Al2In3Sb3As2 (R3m): mean nearest-neighbour distance controlled by biaxial strain in the (0001) plane

Which biaxial strain in the (0001) plane gives Al2In3Sb3As2 (R3m) a mean nearest-neighbour distance of 2.6281 Å, to within 0.0020 Å? PET-OMAD-S runs in UPET settle this. The accessible settings are limited to -3, -2, -1 and 0 %.

A first run at 0 % yields 2.6495 Å. −1 % is chosen next, because the value is too high and stretching a crystal usually moves its atoms apart. It gives 2.6378 Å. A linear estimate from the last two runs gives about −1.8 %. The next run uses the nearest setting, −2 %, and gives 2.6274 Å. The result is close enough to 2.6281 Å, and the search is complete after three runs.